# Band gap of SiO2 (P6_3/mmc) as a function of pressure

Target: a band gap of 5.435 eV for SiO2 (P6_3/mmc), within 0.004 eV. Setting varied: pressure. Method: LDA in ABINIT. Keep in mind that the geometries come from an earlier relaxation with r2SCAN. Only the settings 0, 2, 4 and 6 GPa can be used here, so any value in between has to be judged from these runs.

Run 1 is at 4 GPa and yields 5.411 eV. Since the value is too low and one run says nothing about direction, we add a run at 6 GPa, which yields 5.433 eV. That result is close enough to the target, and the search ends.